This section searches 8 crystals that contain lanthanum for one with a band gap of 3.792 eV within 0.200 eV. Each candidate's band gap is calculated in turn with PBE+D3, using VASP 6.6.1. Each structure had already been relaxed with PBEsol, and these calculations were performed on the resulting geometries. Each candidate's mean atomic mass is known beforehand and is given in the table below.

| candidate | structure | mean atomic mass (u) |
|---|---|---|
| LaSb | rock salt | 130 |
| La2SeO6 | C2/c | 50 |
| La2SO6 | C2/c | 45 |
| La2AlGaO6 | R-3 | 47 |
| LaAlO3 | Imma | 43 |
| La4SeSO12 | C2 | 48 |
| La2CuAgSi2 | P-6m2 | 84 |
| LaAl2BiO6 | P4_2/mcm | 50 |

The choice is guided by earlier results for crystals that contain lanthanum, in which a higher mean atomic mass usually accompanies a smaller band gap. The first candidate is LaAl2BiO6, whose band gap comes out at 2.934 eV. The value falls short of the target, so the next candidate should have a lower mean atomic mass. La2SO6, at 45 u, gives 4.823 eV. Since the result is above the target, La4SeSO12 is chosen next for its higher mean atomic mass of 48 u. Its result is 3.709 eV. This crystal is therefore the one being looked for.